Which of 14 crystals of three elements has an effective hole mass of 0.39 mₑ within 0.06 mₑ is determined by LDA calculations in GPAW 26.7.0, one candidate at a time.

The table lists the band gap of the candidates, taken from earlier calculations.

| candidate | band gap (eV) |
|---|---|
| SiGeO4 (Cmmm) | 3.208 |
| AlPN2 (R3m) | 0.319 |
| Ga3AlAs4 (I-42m) | 0.819 |
| BiBrO (P4/nmm) | 1.997 |
| CsNa5S6 (Amm2) | 0.634 |
| AlAuO2 (R-3m) | 0.689 |
| Ga3As2P (Cc) | 0.879 |
| Ta2Zn4O9 (P-3c1) | 2.909 |
| Ge3SnO8 (C2/m) | 1.471 |
| ZrPtGe (half-Heusler) | 1.264 |
| Si3SnO8 (Pmmm) | 3.433 |
| YAlO3 (R-3) | 4.727 |
| LuPO4 (I4_1/amd) | 6.133 |
| BaLiBi (P6_3/mmc) | 0.366 |

The choice is guided by earlier results for crystals of three elements: where the band gap is larger, the effective hole mass is mostly larger as well.

The search begins with BaLiBi, at 0.10 mₑ.

The value is below the target. A candidate with a larger band gap, Ga3As2P at 0.879 eV, gives 0.12 mₑ.

This is too low, so a crystal with a larger band gap is next: ZrPtGe, at 1.264 eV. It gives 0.40 mₑ.

This crystal satisfies the target within tolerance and is the one sought.